Which biaxial strain in the (0001) plane gives Zn4HgSe2S3 (Cm) a density of 5.36 g/cm³, within 0.01 g/cm³? Runs with PBEsol in VASP are carried out until this is settled. Each run must use one of the following settings: -2, -1, 0, +1 and +2 %.

A first calculation is made at 0 %. The result is 5.51 g/cm³. The value obtained so far is too high. Since stretching a crystal usually lowers its density, the next run uses +2 %, which gives 5.36 g/cm³. With this value the target of 5.36 g/cm³ is met within the tolerance, and the search is finished.